The aim is to locate the biaxial strain in the (001) plane for which the phonon-limited electron mobility at 300 K of Mg3ZnO4 (Pm-3m) comes to 285.2 cm²/(V s) within 5.0 cm²/(V s), using PBEsol in Quantum ESPRESSO. The mobility also draws on other calculations: HSE06 bands from VASP, and GGA electron–phonon couplings from Quantum ESPRESSO. Keep in mind that the available settings are limited to -3, -2, -1 and 0 %.

At −2 %, the first result is 271.9 cm²/(V s). That is too low, and since a single run does not show which way to go, a second run was made at 0 %, giving 300.6 cm²/(V s). A straight line through the last two runs reaches the target at about −1.1 %. The nearest available setting is −1 %, which gives 296.5 cm²/(V s). Since −2 % and −1 % are neighbours and their results fall on either side of 285.2 cm²/(V s), there is no setting left between them to try. Neither is within the tolerance, so the best we can report is −1 % with 296.5 cm²/(V s), along with a linear estimate of about −1.5 % for where the target would be reached.